The task is to find which of 11 crystals that contain caesium has a bulk modulus of 39 GPa, within 1 GPa. We shall calculate the bulk modulus with PBE in SIESTA, taking one candidate after another. Earlier calculations provide the following values of the volume per atom for the candidates.

| candidate | structure | volume per atom (Å³) |
|---|---|---|
| Cs5ICl4 | P4/mmm | 44.57 |
| CsBi2 | cubic Laves | 40.08 |
| Cs3Rb2I3Br2 | I4/mmm | 50.32 |
| Cs2InSbBr6 | Fm-3m | 40.06 |
| CsP2 | cubic Laves | 24.67 |
| Cs2GaTlF6 | Fm-3m | 20.25 |
| Cs4IBr3 | Im-3m | 41.93 |
| Cs2SnI6 | Fm-3m | 44.77 |
| CsBr | CsCl type | 39.68 |
| Cs4ICl3 | Im-3m | 38.79 |
| Cs4I3Cl | Im-3m | 44.97 |

In earlier results for crystals that contain caesium, the volume per atom and the bulk modulus mostly move in opposite directions, with a larger volume per atom going with a lower bulk modulus. This tells us which candidate to pick.

We begin with Cs4ICl3, which gives a bulk modulus of 18 GPa. We are below the target, so we go to Cs2GaTlF6, whose volume per atom is smaller at 20.25 Å³. This gives 39 GPa. This is within the tolerance, so this crystal is the one we were looking for.